Searching crystals of space group I4/mmm that contain hydrogen for a chosen band gap

Which of these 13 crystals of space group I4/mmm that contain hydrogen reaches a band gap of 1.90 eV? A miss of up to 0.10 eV is allowed. We compute the band gap of one candidate after another, using PBEsol in GPAW 26.7.0. We start from known values. Earlier calculations give the volume per atom listed here for each candidate.

| candidate | volume per atom (Å³) |
|---|---|
| Rb3CrH6 | 16.650 |
| Ca2HgH6 | 10.961 |
| Na2PdH4 | 12.767 |
| Ca2ZnH6 | 9.680 |
| K2Na2HCl3 | 25.038 |
| Cs5KTe2H2 | 37.416 |
| Ag2PdH4 | 10.117 |
| K2Na2H3Cl | 21.591 |
| Ca2CdH6 | 10.886 |
| TiH2 | 6.957 |
| SnH2 | 12.053 |
| Na2PtH4 | 12.717 |
| ZrH2 | 8.879 |

For crystals of space group I4/mmm that contain hydrogen, earlier results link volume per atom and band gap. Where the volume per atom is larger, the band gap is mostly larger too. That steers the search.

We begin with ZrH2. It gives 0.00 eV. The result is below the target. We move to K2Na2H3Cl, with a larger volume per atom of 21.591 Å³. Its result is 2.51 eV. Drawing a straight line through the last two results suggests a volume per atom of about 18.502 Å³. Next is Rb3CrH6, which comes nearest with 16.650 Å³. It returns 1.80 eV. That matches 1.90 eV. The search ends after three runs.